The aim is to find, among 11 films with (010) faces that contain germanium, a crystal whose work function is 4.5 eV within 0.1 eV. Each candidate is calculated in turn with PBEsol in the unnamed code.

Earlier calculations supply the mean nearest-neighbour distance for all candidates, which are listed here.

```
candidate        crystal structure                     film  mean nearest-neighbour distance (Å)
W3Si4Ge2(010)                 C2/m                    9.2 Å                                2.545
Ni2SiGe(010)                Pmc2_1                   16.9 Å                                2.282
Cu2GeTe2Se(010)                  –  13 Å, Se at the surface                                2.438
NbW2SiGe5(010)                  Cm                    9.3 Å                                2.593
Th2SiGe(010)                     –  12 Å, Th at the surface                                2.831
Ti2SiGe(010)                     –   7 Å, Ge at the surface                                2.613
ZrPtGe2(010)                     –   7 Å, Zr at the surface                                2.613
Pt2SiGe(010)                P2_1/m                    7.3 Å                                2.395
GeSn2N4(010)                P2_1/m                    5.0 Å                                1.901
NiPtGe(010)                   Pmmn                   11.0 Å                                2.374
TiNiGe2(010)                Pmn2_1                   11.5 Å                                2.454
```

Among films with (010) faces that contain germanium, a larger mean nearest-neighbour distance mostly goes with a smaller work function, according to earlier results. The choice of candidate follows this.

1. The first candidate is TiNiGe2(010), and its work function comes out as 4.1 eV.
2. Since the value is too low, Ni2SiGe(010) follows, with its smaller mean nearest-neighbour distance of 2.282 Å. The result is 4.5 eV.

This crystal is the one that was looked for, so the search ends here.